We search for the biaxial strain in the (001) plane that brings the effective electron mass of HfO2 (Pca2_1) to 1.94 mₑ ± 0.01 mₑ, using PBE in VASP. Only -1.5, -0.75, 0, +0.75 and +1.5 % can be used as settings for the runs.

A first calculation at -1.5 % returns 2.16 mₑ. Too high a value from the first run, made at the outermost setting, leaves one side to search. Running -0.75 % next yields 2.04 mₑ. By a linear estimate, the target lies at about -0.12 %. The next run uses 0 %, the nearest available, and gives 2.01 mₑ.

A straight line through the last two results puts the target near +1.75 %. We run the nearest available setting, +1.5 %, and get 1.89 mₑ. The last two runs, joined by a straight line, point to about +0.87 %. At +0.75 %, the nearest setting available, the result is 1.94 mₑ. That matches the target of 1.94 mₑ within the tolerance, and the search stops here.